Calculations with PET-OMat-S in UPET are used to search 14 crystals that contain tungsten for one whose elastic constant C44 comes to 41.72 GPa, allowing a deviation of 5.00 GPa, with one candidate calculated at a time. The volume per atom of each candidate, known from earlier calculations, is listed in the following table.

\begin{tabular}{lrr}
\hline
candidate & structure & volume per atom (Å³) \\
\hline
TaWMoAs3 & R3 & 16.8 \\
TiPtRuW & P4mm & 15.6 \\
WMoC & P3m1 & 12.6 \\
Ba2CeWS6 & P4/mmm & 26.1 \\
TaRu6W & P4/mmm & 14.6 \\
Co7W & Fm-3m & 11.3 \\
TiCu2W & P4/mmm & 14.1 \\
HfAlWC & P-6m2 & 14.8 \\
W3MoO12 & P4/mmm & 14.2 \\
ZrWSi2 & P-6m2 & 17.5 \\
Ta2WCN2 & P-6m2 & 10.9 \\
NbAl10W & P312 & 15.8 \\
TaNbWSi6 & I4mm & 14.4 \\
Au7W & Im-3m & 17.8 \\
\hline
\end{tabular}

Among crystals that contain tungsten, a larger volume per atom has mostly gone together with a lower elastic constant C44 in earlier results, which provides a guide for the search. The search begins with TiCu2W, whose elastic constant C44 comes out as 99.96 GPa. Because the value exceeds the target, Au7W is tried next, since its volume per atom of 17.8 Å³ is larger. It returns 40.45 GPa. The search therefore ends with this crystal, which matches the target of 41.72 GPa after two runs.